We seek the strain along [100] under uniaxial stress at which Se3Cl2 (P2_1/c) has a density of 3.939 g/cm³ (tolerance 0.006 g/cm³). The density is calculated with PBE+D3(BJ), using Quantum ESPRESSO 7.5. The runs are restricted to -2.4, -1.2, 0, +1.2 and +2.4 %, and no other settings are available.

Starting at 0 %, the calculation gives 3.970 g/cm³. The current result is too high. Given that stretching a crystal usually lowers its density, +2.4 % is the sensible next choice, and it yields 3.907 g/cm³.

A straight line through the last two runs reaches the target at about +1.2 %. The nearest available setting is +1.2 %, which gives 3.938 g/cm³. That lies within the tolerance, and the search is complete after three runs.